# Searching crystals that contain tungsten for a specified band gap

Among 13 crystals that contain tungsten, one with a band gap of 1.161 eV to within 0.010 eV is sought. Candidates are calculated one after another, using HSE06@PBE in GPAW 26.7.0. The crystal structures had been relaxed beforehand with PBE+D3(BJ). The mean atomic mass of each candidate is already known and is listed below.

```
candidate   structure  mean atomic mass (u)
WSeS             C2/m                 98.29
WMoTeSe3       Pmn2_1                107.38
WMo3S8          P-6m2                 60.68
W3MoSe8          Cmcm                106.60
WSe2              R3m                113.93
W3MoS8          P-6m2                 75.33
WMoSeS3            Pm                 75.82
WMoTe2S2         P3m1                 99.85
W4TeS7             Cm                 90.62
W3MoTe2Se6       Pmm2                114.71
WTeSe           P-3m1                130.14
W3MoSe8         P-6m2                106.60
WMoTe4           C2/m                131.70
```

Within crystals that contain tungsten, earlier results associate a higher mean atomic mass mostly with a smaller band gap, which guides the choice. The search begins with W3MoSe8 (P-6m2), which gives 1.221 eV. The result is too high. The next candidate therefore has a higher mean atomic mass: W3MoTe2Se6, at 114.71 u, which gives 1.157 eV. With this result the target of 1.161 eV is met within the tolerance, and the search among the crystals ends here.